## Which of the crystals that contain lanthanum has the formation energy I want?

The task: find among 12 crystals that contain lanthanum one whose formation energy is -3.739 eV/atom, within 0.100 eV/atom. I worked through the candidates one at a time with PW91 in SIESTA.

For every candidate, the mean atomic mass is already known:

\begin{tabular}{lrr}
\hline
candidate & structure & mean atomic mass (u) \\
\hline
Ba2LaTi3O8 & P4/mmm & 49 \\
LaAg & CsCl type & 123 \\
SrLaNiO4 & Cmcm & 50 \\
LiLa3Ag4 & Im-3m & 107 \\
Li3LaAg4 & Im-3m & 74 \\
LaScO3 & I4/mcm & 46 \\
La12Mg2InPb & P1 & 127 \\
La2AlAgAu4 & R-3m & 150 \\
Sr2LaTaO6 & P4/mmm & 59 \\
La2MnGa6 & Fm-3m & 83 \\
LaScO3 & Pnma & 46 \\
LiLaAg2 & P4/mmm & 90 \\
\hline
\end{tabular}

Among crystals that contain lanthanum, earlier results suggest that a higher mean atomic mass mostly goes with a higher formation energy. That gave me a way to choose.

First up is Sr2LaTaO6, with a formation energy of -2.875 eV/atom. That is too high, so next comes a crystal with a lower mean atomic mass: LaScO3 (I4/mcm), with 46 u. It gives -3.712 eV/atom. This is the crystal I was looking for, and the search ends after two runs.